# Screening crystals that contain cadmium for a target minimum optical phonon frequency

The aim is to find, among 16 crystals that contain cadmium, one with a minimum optical phonon frequency of 57.91 cm⁻¹, within 3.00 cm⁻¹. We calculate the minimum optical phonon frequency for one candidate at a time with PBEsol in Quantum ESPRESSO.

From earlier calculations, the candidates have the following values of bulk modulus:

\begin{tabular}{lrr}
\hline
candidate & structure & bulk modulus (GPa) \\
\hline
CdGeP2 & I-42d & 73.73 \\
MgCd2TeS2 & P3m1 & 50.04 \\
CdGeN2 & R3m & 129.96 \\
Cd4Te2SeS & R3m & 47.71 \\
ZnCd3S4 & P-43m & 65.47 \\
ZnCdTe2 & R3m & 45.39 \\
K4CdSb2 & R-3m & 13.80 \\
Cd6Te3Se2S & P3m1 & 46.46 \\
Cd2GeO4 & I-42d & 78.30 \\
Be2CdN2 & P-3m1 & 186.65 \\
MgCdSeS & P3m1 & 54.24 \\
CdHgO2 & R-3m & 89.68 \\
Zn3CdSeS3 & Pm & 70.69 \\
CdAs2 & I4\_122 & 44.88 \\
ZnGa4CdO8 & F-43m & 180.61 \\
MgCd2AsP & P3m1 & 63.13 \\
\hline
\end{tabular}

Earlier results for crystals that contain cadmium show that those with a higher bulk modulus mostly have a higher minimum optical phonon frequency. This helps decide which candidate to try next. First up is MgCdSeS. Its minimum optical phonon frequency comes out at 46.90 cm⁻¹. The result is below the target, so the next candidate should have a higher bulk modulus. Zn3CdSeS3, with 70.69 GPa, comes out at 47.65 cm⁻¹. Too low. We move to a higher bulk modulus and try CdHgO2 (89.68 GPa), which gives 87.41 cm⁻¹. Going by a linear estimate through the last two results, the target needs a bulk modulus of about 75.59 GPa. Next is CdGeP2, closest at 73.73 GPa, which gives 59.57 cm⁻¹. This crystal is the one we were after, and the search ends.